Goal of this workflow: among 14 crystals with the wurtzite structure, find one whose band gap is within 0.10 eV of 4.13 eV. The candidates are calculated one at a time in ABINIT 10.8.3 at the PBEsol level.

Each candidate's formation energy is known from previous calculations and is listed below.

\begin{tabular}{lr}
\hline
candidate & formation energy (eV/atom) \\
\hline
TaN & -0.935 \\
GaP & -0.403 \\
AlSb & -0.118 \\
CdS & -0.638 \\
MnN & -0.385 \\
InSi & 0.483 \\
SiC & -0.272 \\
ZnSe & -0.662 \\
BiAs & 0.139 \\
CdTe & -0.375 \\
MgSe & -1.217 \\
ZnS & -0.824 \\
AlN & -1.519 \\
GaSb & -0.111 \\
\hline
\end{tabular}

Among crystals with the wurtzite structure, a higher formation energy has mostly gone with a smaller band gap in earlier results, and the search uses this to choose candidates.

To begin, we calculate AlSb and obtain 0.97 eV.

Since we fell short, the next choice is AlN, with a lower formation energy of -1.519 eV/atom. Its result is 4.10 eV.

Since the value is within the tolerance, this is the crystal the search was meant to find.